# Finding the biaxial strain in the (0001) plane at which Al2GaAs3 (P3m1) reaches a target mean nearest-neighbour distance

At which biaxial strain in the (0001) plane does the mean nearest-neighbour distance of Al2GaAs3 (P3m1) reach 2.419 Å, within 0.002 Å? We answer this with GFN1-xTB calculations in tblite. Only a fixed set of settings can be used. These are -2.4, -1.2, 0, +1.2 and +2.4 %.

We start at 0 %. The result is 2.429 Å. So far the result is too high. Because stretching a crystal usually moves its atoms apart, the next setting is -2.4 %. It gives 2.407 Å.

The linear estimate from the last two runs is about -1.1 %. The closest setting we can use is -1.2 %. There the result is 2.420 Å. The result lies within the tolerance of the target value. We stop.